## Which of the crystals of space group I-4 has the density we want?

Among 13 crystals of space group I-4, which one has a density of 5.44 g/cm³, within 0.10 g/cm³? I find out with PET-OMat-S calculations in UPET 0.3.1, one crystal at a time.

The mean atomic mass is known for all candidates. The table below shows it.

| candidate | mean atomic mass (u) |
|---|---|
| AlPO4 | 20.33 |
| HfSn5N8 | 63.15 |
| YScV2O8 | 30.31 |
| Zr5HfN8 | 53.33 |
| MnCu2SnS4 | 53.62 |
| CdAg2SnSe4 | 95.34 |
| Ba2WMoO8 | 56.87 |
| AlAsO4 | 27.65 |
| GaInAg2Te4 | 113.84 |
| GaInAg2S4 | 66.07 |
| AlNO4 | 17.50 |
| LiCdPS4 | 39.79 |
| MgCdSn2P4 | 62.25 |

Earlier results for crystals of space group I-4 show that those with a higher mean atomic mass mostly have a higher density. I use this to choose the next candidate.

The first candidate is AlNO4, and its density comes out as 2.55 g/cm³. The result is below the target. I therefore choose GaInAg2S4, with a higher mean atomic mass of 66.07 u, and get 4.64 g/cm³. The last two results, joined by a straight line, point to a mean atomic mass of about 84.66 u. I pick CdAg2SnSe4, the nearest remaining candidate with 95.34 u, which gives 5.46 g/cm³. It matches the target of 5.44 g/cm³ within the tolerance, so this is the crystal I was looking for.